The goal was to find, among 11 crystals of space group Cm, a crystal with a Debye temperature of 636 K, give or take 20 K. Candidates were calculated one by one with PBEsol in the unnamed plane-wave code. For each candidate, the mean atomic mass was known beforehand:

```
candidate       mean atomic mass (u)
CaMg3Se4                       53.61
Mg2ZnHgTeS3                    67.30
Cd2SeS                         83.96
AlInBP3                        40.92
AlInBAs3                       62.90
AlInBSb3                       86.32
Sc3Ga2InN6                     39.43
AlGa2Cd3Bi3Te3                126.12
Al2B4Sb2As3P                   49.71
Sc3AlGaInN6                    35.87
HfTiPb2N4                      87.10
```

This rule held for crystals of space group Cm in earlier results: those with a higher mean atomic mass mostly had a lower Debye temperature. It shaped the order of the search.

The first candidate was Mg2ZnHgTeS3, with a Debye temperature of 232 K.

With the result too low, the next pick was Sc3AlGaInN6, whose mean atomic mass was lower at 35.87 u. It gave 719 K.

The last two points, on a straight line, placed the target at a mean atomic mass of about 41.23 u. Among those left, AlInBP3 with 40.92 u came closest. Its result was 479 K.

The result fell short, so a crystal with a lower mean atomic mass came next. Sc3Ga2InN6, at 39.43 u, gave 645 K.

That was close enough to 636 K, so this crystal was the one the search had been looking for. It took four runs.